# Matching a wanted formation energy across crystals of space group P2_1/m

Calculations with AM05 in SIESTA, one candidate at a time, look for a formation energy of −1.9244 eV/atom within 0.0500 eV/atom among 10 crystals of space group P2_1/m. Earlier calculations give the mean nearest-neighbour distance of each candidate:

```
candidate  mean nearest-neighbour distance (Å)
KBrO3                                    1.921
NiPtSiGe                                 2.364
KIO3                                     2.067
NiCu2Sn                                  2.547
Zr2TaNbN4                                2.207
CsPH2O4                                  1.478
KClO3                                    1.784
CoPtSiGe                                 2.345
PdPtSiGe                                 2.458
RbPH2O4                                  1.450
```

Earlier results for crystals of space group P2_1/m show that a larger mean nearest-neighbour distance mostly goes with a higher formation energy. This guides the choice of candidates.

1. For NiPtSiGe, the first candidate, formation energy is −0.5232 eV/atom.
2. The result is too high, which points to a smaller mean nearest-neighbour distance. The next candidate is therefore CsPH2O4, with a mean nearest-neighbour distance of 1.478 Å, and it gives −1.9067 eV/atom.

Match found after two runs: this crystal meets −1.9244 eV/atom within tolerance.